The task is to find the pressure at which the elastic constant C33 of ZrO2 (P4_2/nmc) reaches 407 GPa, within 9 GPa. Calculations with r2SCAN in VASP answer this. Calculations are available only at 0, 5, 10, 15 and 20 GPa.

A first calculation at 0 GPa yields 310 GPa. A value that is too low came from the first run. That run used a setting at the end of the range. The remaining candidates all lie on one side. 10 GPa comes next. The result is 402 GPa. The target of 407 GPa is reached within the tolerance. The search ends after two runs.